This page records a search among 13 crystals of two elements for a density of 7.1 g/cm³ (tolerance 0.2 g/cm³). Each candidate was calculated individually with PBE as implemented in the unnamed code.

The following table gives the previously known mean atomic mass for every candidate.

\begin{tabular}{lrr}
\hline
candidate & structure & mean atomic mass (u) \\
\hline
SnH2 & P6/mmm & 40.2 \\
WPb & rock salt & 195.5 \\
Al4O & P6/mmm & 24.8 \\
RuS2 & fluorite & 55.1 \\
Ge2Sn & P6\_3mc & 88.0 \\
La5O & I4/mmm & 118.4 \\
Cd7S & I-43m & 102.4 \\
Sn2F & Immm & 85.5 \\
BC5 & I-4m2 & 11.8 \\
SiC4 & P-3m1 & 15.2 \\
Be2H & P4/nmm & 6.3 \\
MgS & wurtzite & 28.2 \\
MgH2 & Cm & 8.8 \\
\hline
\end{tabular}

In earlier results for crystals of two elements, crystals with a higher mean atomic mass have mostly shown a higher density. This observation is used to choose among the candidates. The first candidate is RuS2, whose density comes out as 5.8 g/cm³. As the result falls short of the target, the search moves to a higher mean atomic mass. The next candidate, Sn2F (85.5 u), yields 6.1 g/cm³. Linear estimate from the last two points: target at a mean atomic mass of about 186.8 u. Closest remaining candidate: WPb, at 195.5 u. Result: 14.2 g/cm³. The last two results define a straight line. It reaches the target at a mean atomic mass of about 99.1 u. Among those left, Cd7S is closest, at 102.4 u, and gives 7.2 g/cm³. This is the crystal that was looked for, and the search concludes after four runs.